At which strain along [001] under uniaxial stress does Ga2B3P5 (Imm2) reach a uniaxial stress of -1.892 GPa, within 0.400 GPa? This is determined by calculations with PET-OMAD-S+D3(BJ) in UPET 0.3.1. Calculations are available only at -2.4, -1.2, +1.2 and +2.4 %.

Run 1: +1.2 %, result 2.367 GPa. The current value is too high. Since more stretching needs more tensile stress, the next setting is -2.4 %, which gives -4.103 GPa. Fitting a straight line to the last two results puts the target near -1.2 %. The run at -1.2 %, the closest available setting, gives -2.093 GPa. That lies within the tolerance, so no further runs are made.